Using revPBE+D3(BJ) in VASP, we calculate the effective hole mass of 8 crystals of three elements one by one until a value of 2.0 mₑ, within 0.1 mₑ, is found. The geometries entering these calculations come from an earlier relaxation with PBE+D3(BJ).

For each candidate, the minimum direct gap is already known from earlier calculations, and we list it below.

```
candidate	minimum direct gap (eV)
GaIn3S4 (P3m1)	0.95
ZnGa2S4 (R-3m)	1.26
CdSbSe3 (C2/m)	0.72
Ga2TeSe (R3m)	0.34
Ga2SeS (P-6m2)	1.14
BiSbBr6 (C2)	2.35
SiGeN2 (P3m1)	1.46
ZnSnSe2 (R3m)	0.73
```

The search is guided by a trend seen in earlier results for crystals of three elements, namely that those with a larger minimum direct gap mostly also have a larger effective hole mass.

The search opens with SiGeN2, which gives 0.5 mₑ. To raise the value, the next candidate is BiSbBr6, with a larger minimum direct gap, namely 2.35 eV. Its result is 2.0 mₑ. The result agrees with the target within the tolerance, so the search ends with this crystal.